Adjustment of biaxial strain in the (001) plane to obtain a prescribed minimum direct gap for LiLaSb2O7 (I-4m2)

The target is a minimum direct gap of 0.88 eV for LiLaSb2O7 (I-4m2), with an accepted deviation of 0.03 eV. The required biaxial strain in the (001) plane is found from a series of LDA calculations in Quantum ESPRESSO. Runs are possible at the following settings only: -4.5, -3, -1.5 and 0 %.

The first run is made at 0 % and gives 0.37 eV. With the first run made at a limit of the range and its value too low, settings on only one side are left for consideration. -1.5 % is selected next. The result is 0.48 eV. The last step went in the right direction but not far enough, so the next run is made further on, at -3 %. It gives 0.65 eV. From a linear estimate based on the last two results, the target is expected near -5.0 %. The closest setting that can be used is -4.5 %, where 0.88 eV is obtained. This is within the tolerance around the target of 0.88 eV, and the search is ended after four runs.